**Tuning the Fermi velocity of WMo (Cmme) by biaxial strain in the (100) plane**

My aim in this section is to find the biaxial strain in the (100) plane at which WMo (Cmme) attains a Fermi velocity of 7.45 ×10⁵ m/s, to within 0.02 ×10⁵ m/s. The calculations were done with r2SCAN, using VASP 6.6.1. Calculations are available only at the following settings: 0, +1, +2 and +3 %.

At 0 %, the starting point, the result is 7.74 ×10⁵ m/s. I began at one end of the range of settings, and the result there was too high. All remaining candidates lie on the opposite side, so the second run uses +1 %. It gives 7.62 ×10⁵ m/s. Drawing a straight line through the two most recent points, I expect the target at about +2.4 %. The nearest setting I can use is +2 %, giving 7.46 ×10⁵ m/s. This meets the target of 7.45 ×10⁵ m/s within the tolerance, which concludes the search.